Which of 11 crystals of three elements has a minimum direct gap of 3.8 eV, within 0.2 eV? The minimum direct gap is calculated with PBEsol in the unnamed code, one candidate at a time.

For each candidate, the formation energy is known from earlier calculations:

| candidate | formation energy (eV/atom) |
|---|---|
| LaLuO3 (Pnma) | -3.54 |
| LiAlO2 (P4_12_12) | -2.75 |
| Pb2ClF3 (R3m) | -2.03 |
| Pb3TeSe2 (C2/c) | -0.47 |
| GaBP2 (Ima2) | -0.18 |
| Y2Hf2O7 (C2/m) | -3.51 |
| Sr3Ta2O8 (R-3m) | -3.00 |
| RbSbF6 (R-3) | -2.57 |
| MgZn5Se6 (Pmm2) | -0.75 |
| Ta3NbO10 (Pm) | -2.83 |
| BaZnF4 (Cmc2_1) | -3.11 |

Within crystals of three elements, earlier results link a higher formation energy to a smaller minimum direct gap in most cases. Candidates are chosen with this in mind. For MgZn5Se6, the first candidate, the minimum direct gap comes out at 1.4 eV. Since the value is below the target, the next candidate has a lower formation energy: RbSbF6 at -2.57 eV/atom, giving 5.1 eV. Linear estimate from the last two results: a formation energy of about -1.93 eV/atom. Nearest remaining candidate: Pb2ClF3 (-2.03 eV/atom). Result: 3.9 eV. Pb2ClF3 meets the target with 3.9 eV, after three runs.